### Finding a crystal with a given bulk modulus among crystals of space group I-4m2 that contain antimony

We searched 8 crystals of space group I-4m2 that contain antimony for one with a bulk modulus of 50 GPa, within 1 GPa. Each candidate was calculated in turn with LDA in VASP.

The candidates and their formation energy, taken from earlier calculations, are given below.

```
candidate   formation energy (eV/atom)
Al3Sb2As                       -0.2200
Al5SbAs2P2                     -0.4195
Ga3Sb2As                       -0.1580
Ga5SbAs2P2                     -0.2786
GaIn2Sb3                       -0.0854
In3Sb2As                       -0.1061
In5SbAs2P2                     -0.1597
Ga2InSb3                       -0.0934
```

The choice of candidates followed a trend from earlier results for crystals of space group I-4m2 that contain antimony. In these, the bulk modulus mostly falls as the formation energy rises. We began with Ga3Sb2As, which gives 60 GPa. The value is too high. The next candidate, GaIn2Sb3, has a higher formation energy of -0.0854 eV/atom and gives 49 GPa. The result is within the tolerance, so the search ends with this crystal after two runs.